At which share of W replaced by In does the density of W (bcc) reach 19.252 g/cm³, within 0.600 g/cm³? This is answered by calculations with PET-MAD-S 1.6 in UPET. The possible settings for a run are limited to 0, 25, 50, 75 and 100 %, so the answer has to be found among these values.

Starting at 50 %, the result is 13.801 g/cm³.

This is too low. One run does not show which way to move, so a second run is made at 25 %. It gives 16.379 g/cm³.

The direction was right and the step too short, so 0 % is tried next and yields 19.155 g/cm³.

The result lies close enough to the target of 19.252 g/cm³, and the search stops after three runs.

Each run mentioned above appears once in the table below, in the order of execution.

| share replaced (%) | density (g/cm³) |
|---|---|
| 50 | 13.801 |
| 25 | 16.379 |
| 0 | 19.155 |